Sought: the strain along [010] under uniaxial stress that gives ZrTi3Si4 (Pm) a mean nearest-neighbour distance of 2.4865 Å, within 0.0008 Å. All runs were made with MACE-MPA-0 in MACE 0.3.16. No settings other than -3, -2, -1 and 0 % were considered in the calculations.

A first run is made at 0 %. It gives 2.4965 Å.
The next run used -1 %, which gave 2.4914 Å. This setting was chosen on the side indicated by physics, since stretching a crystal usually moves its atoms apart and the preceding value was too high.
A straight line through the last two runs reaches the target at about -2.0 %. The nearest available setting is -2 %, which gives 2.4866 Å.
The deviation from the target is within the tolerance. The search was therefore closed.